Target: a maximum zone-centre phonon frequency without LO shift of 176.8 cm⁻¹, within 20.0 cm⁻¹, among 12 crystals of four elements. Candidates are computed one by one using PET-OMat-S in UPET 0.3.1. From earlier calculations, the candidates have the following bulk moduli:

| candidate | bulk modulus (GPa) |
|---|---|
| K3BaSe2Cl (P4/mmm) | 18.4 |
| Lu2Sc6CN (Fm-3m) | 77.7 |
| MgSnTeC (R3m) | 53.2 |
| Ga7As2P3N2 (Imm2) | 83.6 |
| AlIn5As3N3 (P3m1) | 71.4 |
| Ba2TaInO6 (P4/mmm) | 133.4 |
| NiPtIr2Si4 (Amm2) | 200.0 |
| HfTiCo2Si2 (P2_1/m) | 174.5 |
| NbAl2Mo3N6 (P3m1) | 292.8 |
| InCo3PbS2 (R-3m) | 79.9 |
| Cd4HgTe4Se (R3m) | 35.4 |
| Si5GeSnC5 (P3) | 158.5 |

Earlier results for crystals of four elements show that those with a higher bulk modulus mostly have a higher maximum zone-centre phonon frequency without LO shift, which guides the choice.

First up is NbAl2Mo3N6: 739.4 cm⁻¹. Since the value is too high, we pick AlIn5As3N3 with its lower bulk modulus (71.4 GPa) and obtain 505.7 cm⁻¹. Above the target, hence K3BaSe2Cl next, whose bulk modulus of 18.4 GPa is lower. Result: 144.7 cm⁻¹. From a straight line through the last two points, the bulk modulus should be near 23.1 GPa. We choose Cd4HgTe4Se, with 35.4 GPa, and obtain 171.1 cm⁻¹. The result is within tolerance, so this is the crystal sought, and the search ends after four runs.